### Computational screening of crystals of three elements by density

We seek, among 15 crystals of three elements, a crystal whose density equals 6.4 g/cm³ to within 0.3 g/cm³. Each candidate is computed in turn with PBEsol in GPAW. Each candidate's mean atomic mass, available beforehand, is tabulated below.

```
candidate          mean atomic mass (u)
In3Ni2Cu (Cmmm)                    87.6
Zn3FeC4 (Immm)                     37.5
ZrGeO4 (R-3m)                      38.0
LiCoO2 (R-3m)                      24.5
ScBiO3 (R3m)                       60.4
Mo6SbSe8 (R-3)                     88.6
FeMo6Se8 (R-3)                     84.2
Ga2InAs3 (P3m1)                    79.8
Li2SiTe3 (Imm2)                    70.8
Nb6GePb (P-6m2)                   104.7
Ba3GeTe4 (Pm-3m)                  124.4
NiPtGe (P6_3/mmc)                 108.8
ScRuGe2 (Heusler)                  72.8
Ru2ReSi (Heusler)                 104.1
AgAuBi8 (C222)                    197.7
```

Guided by earlier results for crystals of three elements, in which a higher mean atomic mass mostly accompanies a higher density, the search picks candidates accordingly.

The first candidate, In3Ni2Cu, gives a density of 8.5 g/cm³. Since the value is too high, ScBiO3 is tried next, having a lower mean atomic mass of 60.4 u. It yields 7.0 g/cm³. Next comes ZrGeO4, whose mean atomic mass of 38.0 u is closest to the linear estimate of 49.5 u. Its result is 6.3 g/cm³. Matching the target of 6.4 g/cm³, this crystal is the one sought, found after three runs.